Target: a longitudinal speed of sound of 3.542 km/s, within 0.100 km/s. The candidates are 11 crystals of space group I-4m2. We run MACE-MPA-0 calculations in MACE, one crystal after another. The mean atomic mass is already known for every candidate. It is listed below.

```
candidate    mean atomic mass (u)
TaSi2SbO8                    40.6
NaAlH4                        9.0
AlIn2N3                      49.8
NbGaO4                       37.8
Ti3NiPt2Ge3                  90.0
MnFeNi2                      57.0
Mg3Hg2Se5                    86.9
AlGa2As3                     65.2
TiMnN                        38.9
GaIn2Sb3                    110.8
ZrHfO4                       55.6
```

Among crystals of space group I-4m2, a higher mean atomic mass mostly goes with a lower longitudinal speed of sound. This comes from earlier results. It helps us pick the next candidate.

First up is AlIn2N3, with a longitudinal speed of sound of 6.068 km/s. Above target. The next choice is Ti3NiPt2Ge3, with a higher mean atomic mass of 90.0 u. Its result is 5.053 km/s. Too high. We move to a higher mean atomic mass and try GaIn2Sb3 (110.8 u). The result is 3.596 km/s. This is the crystal the search was after. It took three runs to find it.